We ask at which biaxial strain in the (001) plane the minimum direct gap of BaTiO3 (cubic perovskite) reaches 2.253 eV, within 0.002 eV, and answer with SCAN calculations in VASP. We restrict the search to -1.2, 0, +1.2 and +2.4 %, since these are the only settings at which a run is possible.

Our first setting is -1.2 %. It gives 2.258 eV. Our first choice is the setting at one end of the range, and the result is too high. Only one side is left to search. We continue with 0 %, which gives 2.253 eV. This result meets the target within the tolerance, and the search ends.